At which pressure does TaNbC2 (P-6) reach a lattice parameter c of 6.021 Å, within 0.002 Å? This is answered with PBE calculations in GPAW. Only the settings 0, 2, 4 and 8 GPa are available for calculation.

The first run, at 2 GPa, gives 6.014 Å. The search has so far given a value that is too low. We used the fact that pressure usually shortens the lattice parameters to choose the next setting. That setting is 0 GPa. The result is 6.022 Å. The target is met within the tolerance. The search ends with this run. Exactly 6.021 Å corresponds to about 0.25 GPa when interpolated between the runs.